You wanted to know at which number of layers AlBCO (P3m1) has an energy above the bulk of 0.50 J/m², to within 0.01 J/m². I ran rev-vdW-DF2 in Quantum ESPRESSO at several settings to find out. Runs are possible at 1, 2, 3 and 5 layers and at no setting in between.

Starting at 2 layers, the calculation gave 0.44 J/m².

Since the value was too low and a single run gives no direction, I tried 5 layers next and got 0.50 J/m². Since that falls inside the tolerance, no further runs were needed. In total it took two runs.